We look for the pressure that gives Pd (fcc) a density of states near the Fermi level of 2.112 states/eV per atom, to within 0.004 states/eV per atom, using WC in Elk. We take structures that were relaxed beforehand with PBEsol, not with the method of these calculations. The only settings we can calculate are 0, 2, 4, 6 and 8 GPa.

First run at 0 GPa: 2.135 states/eV per atom. The value from the first run, at an end of the range, is too high. The search therefore continues on the remaining side with 2 GPa, and the result is 2.112 states/eV per atom. This meets the target of 2.112 states/eV per atom, so no further runs are needed.